Finding the biaxial strain in the (010) plane that gives ZnAl2Ni (P2_1/m) a chosen density

At which biaxial strain in the (010) plane does the density of ZnAl2Ni (P2_1/m) come to 5.259 g/cm³? The tolerance is 0.008 g/cm³. To answer this, I ran PET-OMat-S calculations in UPET. Results can be computed for -2, -1, 0, +1 and +2 %, but not for any other setting.

At +1 %, the first run gives 5.145 g/cm³. So far the result is too low. Since stretching a crystal usually lowers its density, the next setting should be -1 %. The run with -1 % gives 5.224 g/cm³. A linear estimate from the last two runs puts the target near -1.9 %. The closest setting I can use is -2 %. The result there is 5.256 g/cm³. This value is close enough to 5.259 g/cm³. No further runs are needed.